At which pressure does MnZnAlCu (P4mm) have a lattice parameter a of 2.7146 Å? Tolerance 0.0030 Å. Runs use PBE in Quantum ESPRESSO 7.5. Settings are limited to 0, 4, 8 and 12 GPa. Other values cannot be run.

Started at 0 GPa. Result: 2.7557 Å. 4 GPa is next, because pressure usually shortens the lattice parameters and the value so far is too high. It gives 2.7346 Å.

A line through the last two points hits the target near 7.8 GPa. Closest option is 8 GPa. Got 2.7136 Å. That is within the tolerance. We stop here.

Full list of runs, in sequence:

```
pressure (GPa)   a (Å)
0               2.7557
4               2.7346
8               2.7136
```